### Required strain along [11-20] under uniaxial stress for a target volume per atom in MoP (WC type)

This memo tracks a search on MoP (WC type). The strain along [11-20] under uniaxial stress is varied until the volume per atom is 14.039 Å³ within 0.007 Å³. All runs use PBEsol in the unnamed code. The run grid is fixed at -1.5, -1, -0.5 and 0 %. Points between these settings cannot be run.

First run, at 0 %: 14.129 Å³. The value so far is too high. Since stretching a crystal usually gives it more volume, the next setting is -1 %. It gives 14.058 Å³. A linear estimate puts the target near -1.27 %. The run at -1.5 %, the nearest available, gives 14.022 Å³. The search ends without a match. -1.5 % and -1 % are neighbours, and their results bracket 14.039 Å³. Both miss the tolerance. The closest is -1.5 % at 14.022 Å³. Linear interpolation puts the target near -1.26 %.

Run log, in chronological order:

\begin{tabular}{lr}
\hline
strain (\%) & volume per atom (Å³) \\
\hline
0 & 14.129 \\
-1 & 14.058 \\
-1.5 & 14.022 \\
\hline
\end{tabular}